### Searching point defects in crystals that contain magnesium for a target gap between filled and empty levels

Using HISS in the unnamed plane-wave code, we work through 11 point defects in crystals that contain magnesium, one at a time, in search of a gap between filled and empty levels of 1.6 eV within 0.2 eV. Previous calculations already determine the change in volume per atom for every candidate, which the table summarises.

| candidate | crystal structure | defect | change in volume (%) |
|---|---|---|---|
| MgMnCr4Se8 | F-43m | Ti-doped, cell of 28 atoms | 0.9 |
| MgSnAsP | I2_12_12_1 | Ge-doped, cell of 32 atoms | 0.5 |
| Mg3Nb6O11 | P-3m1 | Ta-doped, cell of 40 atoms | 0.1 |
| MgSiO3 | Cmcm | B-doped, cell of 60 atoms | 1.4 |
| Mg2InPN4 | Pmn2_1 | Ge-doped, cell of 64 atoms | -0.6 |
| Mg2BiAsO6 | Cmcm | S-doped, cell of 40 atoms | 3.6 |
| MgAl2O4 | Cmcm | As-doped, cell of 70 atoms | 2.0 |
| MgHg3Te4 | I-42m | Cd-doped, cell of 32 atoms | 0.0 |
| Mg2SiO4 | P-3m1 | Ga-doped, cell of 42 atoms | 1.3 |
| Mg2C | antifluorite | Ge-doped, cell of 48 atoms | -0.5 |
| MgWO4 | P2/c | 25% Cu | 0.0 |

The choice follows a trend from earlier results for point defects in crystals that contain magnesium: where the change in volume per atom is larger, the gap between filled and empty levels is mostly larger as well.

The first candidate is B-doped MgSiO3, and its gap between filled and empty levels comes out as 3.2 eV.

Since the result is too high, the next candidate has a smaller change in volume per atom. We choose Ge-doped MgSnAsP (0.5 %) and obtain 0.9 eV.

A straight line through the last two results puts the target at a change in volume per atom of about 0.8 %. Of the remaining candidates, Ti-doped MgMnCr4Se8 comes closest, with 0.9 %, and gives 1.6 eV.

This crystal meets the target of 1.6 eV, and the search stops.